The task was to find, by calculation with r2SCAN in the unnamed plane-wave code, the shear strain between [010] and [100] at which Ti2CdSi (Pmmm) has a mean nearest-neighbour distance of 2.7184 Å within 0.0010 Å. Keep in mind that we can run it at 0, +1.8, +3.6 and +5.4 %, and at no other setting.

The first run, at 0 %, gave 2.7457 Å.
The first run was at one end of the available settings, and its result came out too high. That leaves only the settings on one side, so the next run used +3.6 %, which gives 2.7276 Å.
Drawing a straight line through the last two results puts the target at roughly +5.4 %. The closest setting I could use was +5.4 %, and it gave 2.7181 Å.
This result is close enough to 2.7184 Å, so no further runs are needed. The search took three runs in total.